Sought is the thickness of a film with (311) faces at which Mg2Si (antifluorite) has a mean nearest-neighbour distance of 2.632 Å, within 0.008 Å. Calculations with PET-OMat-S in UPET are used. The settings available for runs are limited to 5.7, 11.4, 17.2 and 22.9 Å.

Starting at 5.7 Å, the result is 2.535 Å.

With the end of the range already tried and found too low, the remaining settings all lay on one side. Of these, 11.4 Å was chosen next. It gave 2.636 Å.

This is within the tolerance, and the search ends.